The aim is a crystal among 13 crystals that contain lead whose minimum direct gap is 0.9 eV, within 0.1 eV. The minimum direct gap is obtained with PBE in CP2K 2026.2 for one candidate after another.

For each candidate, the mean nearest-neighbour distance is known from earlier calculations:

| candidate | structure | mean nearest-neighbour distance (Å) |
|---|---|---|
| CdPbTe2 | P3m1 | 2.95 |
| Pb6Se5S | P2/m | 3.09 |
| LaTaPb2O6 | Pmm2 | 2.09 |
| BaHf2PbO6 | I4mm | 2.21 |
| TaInPb2O6 | P4/mmm | 2.17 |
| ZnPbS2 | R-3m | 2.71 |
| SnPb4S5 | I4/mmm | 2.98 |
| ZrTiPb2O6 | I4mm | 2.06 |
| HfTi2Pb3O9 | P-3m1 | 2.13 |
| MgPb2Se2S | P-3m1 | 2.92 |
| Ca2Pb | antifluorite | 3.34 |
| HgPbS2 | I4/mcm | 2.78 |
| Pb4Se3S | P4/mmm | 3.06 |

Earlier results for crystals that contain lead show that those with a larger mean nearest-neighbour distance mostly have a smaller minimum direct gap. This trend guided the choice of candidates. A first calculation for MgPb2Se2S yields 0.6 eV. This is too low, so a crystal with a smaller mean nearest-neighbour distance is next: HgPbS2, at 2.78 Å. It gives 0.2 eV. With HgPbS2, the result moves the wrong way despite the rule of thumb, so the mean nearest-neighbour distance does not explain everything. The search proceeds. With the value too low, the next candidate is ZnPbS2, with a smaller mean nearest-neighbour distance (2.71 Å). It yields 0.8 eV. ZnPbS2 yields 0.8 eV and ends the search after three runs.